The task is to find, among 14 crystals of space group P6_3/mmc, a crystal whose maximum zone-centre phonon frequency without LO shift is 232.59 cm⁻¹ to within 20.00 cm⁻¹. I run WC calculations in SIESTA for one candidate after another. From earlier calculations I already know the volume per atom of each candidate:

| candidate | volume per atom (Å³) |
|---|---|
| Si | 20.37 |
| BaInBi | 36.67 |
| Al | 16.42 |
| LaCuO2 | 17.80 |
| MgHfSi | 17.55 |
| InTlS2 | 23.66 |
| NaLiS2 | 19.46 |
| NaCuAs | 20.11 |
| Na3Sb | 29.34 |
| Li2MgPb | 22.86 |
| LuMg2 | 24.55 |
| NaAuAs | 22.35 |
| NaAgAs | 19.15 |
| LiNbO2 | 9.53 |

I choose the next candidate using a trend from earlier results: in crystals of space group P6_3/mmc, a larger volume per atom mostly comes with a lower maximum zone-centre phonon frequency without LO shift. My first calculation is for NaLiS2, and it gives 463.85 cm⁻¹. Too high, so the next candidate should have a larger volume per atom. I pick Na3Sb, with 29.34 Å³, which gives 204.76 cm⁻¹. Too low, so the next candidate should have a smaller volume per atom. I pick LuMg2, with 24.55 Å³, which gives 232.93 cm⁻¹. This candidate is the one I wanted, found after three runs.